Here is the question. At which pressure does the mean nearest-neighbour distance of K5AuI2O2 (Pbam) reach 2.59 Å, within 0.01 Å? We answer it with PBEsol calculations in Quantum ESPRESSO 7.5. There are runs at 0, 1, 2 and 4 GPa. Those are the only settings we can use.

Start with 1 GPa. The value comes out at 2.62 Å.

The value came out too high. What we know is that pressure usually brings the atoms closer together. So 2 GPa is the sensible next step. It gives 2.59 Å.

That result falls inside the tolerance. The search ends here, with two runs in total.